**Identification of a crystal with a target mean nearest-neighbour distance among crystals of four elements**

Which of 12 crystals of four elements has a mean nearest-neighbour distance of 2.1662 Å, within 0.0200 Å, was determined by calculating the mean nearest-neighbour distance of the candidates one by one with SevenNet-0+D3(BJ) in SevenNet. Values of the mean atomic mass, available for all candidates beforehand, are collected below.

| candidate | structure | mean atomic mass (u) |
|---|---|---|
| LaLuAl2O6 | Imm2 | 46 |
| YAlInN3 | P3m1 | 45 |
| Bi4S4ICl3 | Pm | 100 |
| MgZnCd2O4 | P3m1 | 47 |
| LaYAl2O6 | R32 | 38 |
| Zr2TiVS8 | P-3m1 | 45 |
| Ba2AlGa3O8 | P3 | 46 |
| CsLiTeO4 | I-4 | 47 |
| SrTaSbO6 | F-43m | 54 |
| Ga3In3Se4S2 | Cm | 78 |
| ZrHf2Se4S2 | Cm | 92 |
| Mg4TeSeS2 | P3m1 | 46 |

The choice of the next candidate was based on earlier results for crystals of four elements, according to which a higher mean atomic mass is mostly accompanied by a larger mean nearest-neighbour distance. A value of 2.0359 Å was obtained for the first candidate, MgZnCd2O4. The value being below the target, the next candidate was SrTaSbO6, which has a higher mean atomic mass (54 u). It gave 2.0683 Å. According to a linear estimate, the target corresponded to a mean atomic mass of about 75 u. The next candidate was Ga3In3Se4S2 (78 u), which gave 2.5002 Å. The search was ended without a match after three runs. From the results obtained and the rule used to guide the search, the wanted crystal would be expected to have a mean atomic mass between 54 u and 78 u, but none of the untried candidates falls within this interval. The closest value was found for SrTaSbO6, at 2.0683 Å.